The longitudinal speed of sound across crystals of space group P6_3/mmc and a match to the target

I went looking among 12 crystals of space group P6_3/mmc for one with a longitudinal speed of sound of 8.751 km/s (tolerance 0.200 km/s), running MACE 0.3.16 with MACE-MPA-0 on one candidate after another.

Earlier calculations give the mean nearest-neighbour distance for each candidate, as follows:

```
candidate  mean nearest-neighbour distance (Å)
KBa3Ru2O9                                2.169
CsTaCl3                                  2.755
AlW4C3                                   2.212
Ti2InB                                   2.401
Ti4Al3C6                                 2.071
Li2AuP                                   2.525
NaTaO2                                   2.211
V3AlC2                                   2.132
TaMoN2                                   2.182
WAs2                                     2.480
Al                                       2.843
ScZn4AlO7                                1.979
```

Among crystals of space group P6_3/mmc, a larger mean nearest-neighbour distance has mostly gone with a lower longitudinal speed of sound in earlier results. I let that steer which candidate to try. The first candidate was TaMoN2. Its longitudinal speed of sound is 7.302 km/s. As the last result was too low, the search moved to a smaller mean nearest-neighbour distance and took Ti4Al3C6 (2.071 Å), giving 10.040 km/s. From a linear estimate based on the last two results, the target should be near a mean nearest-neighbour distance of 2.123 Å. The closest remaining candidate is V3AlC2, at 2.132 Å, which gave 8.883 km/s. So this one fits, and I did not need to look further.